Which of 11 crystals that contain ruthenium has a mean nearest-neighbour distance of 2.726 Å, within 0.009 Å? We calculate the mean nearest-neighbour distance with MS2 in VASP 6.6.1, one candidate at a time. Before starting, it helps to list what we already know: the mean atomic mass of every candidate.

```json
[
  {"candidate": "AlRu3W2 (P4/mmm)", "mean atomic mass (u)": 116.31},
  {"candidate": "IrRu5WMo (Amm2)", "mean atomic mass (u)": 122.17},
  {"candidate": "Ta2RuRe (Heusler)", "mean atomic mass (u)": 162.29},
  {"candidate": "AlAgPtRu2 (I4mm)", "mean atomic mass (u)": 106.41},
  {"candidate": "HfPtRuSi2 (I-4m2)", "mean atomic mass (u)": 106.16},
  {"candidate": "AlCuRu (half-Heusler)", "mean atomic mass (u)": 63.87},
  {"candidate": "RuAs2 (Pnnm)", "mean atomic mass (u)": 83.64},
  {"candidate": "AlRu3Mo2 (P4/mmm)", "mean atomic mass (u)": 87.02},
  {"candidate": "Al3Ru3W2 (P-6m2)", "mean atomic mass (u)": 93.98},
  {"candidate": "TaAlRu2 (Heusler)", "mean atomic mass (u)": 102.52},
  {"candidate": "Al2CoRu (I4/mmm)", "mean atomic mass (u)": 53.49}
]
```

A useful pattern from earlier results: among crystals that contain ruthenium, a higher mean atomic mass mostly comes with a larger mean nearest-neighbour distance. We will use this as a guide.

Starting with AlCuRu, we get a mean nearest-neighbour distance of 2.425 Å. To bring the value up toward the target, we try Ta2RuRe, with a higher mean atomic mass of 162.29 u. The result is 2.731 Å. We are now close enough to the target of 2.726 Å, and this crystal is the one we wanted.